We want the mean nearest-neighbour distance of PbS (rock salt) to be 2.89 Å, within 0.01 Å. The question is which share of Pb replaced by Sn gives this. Calculations with PET-OMAD-S in UPET answer it. A calculation is possible at 0, 25, 50, 75 and 100 %, but at no other setting.

Start with 0 %. The calculation returns 2.95 Å. Since the first run sits at the end of the range and gives a value that is too high, only one direction is open. We try 25 %. This gives 2.93 Å.

A linear estimate from the last two runs gives about 75 %. The nearest available setting is 75 %. There we get 2.89 Å. That is within the tolerance, and no further run is needed.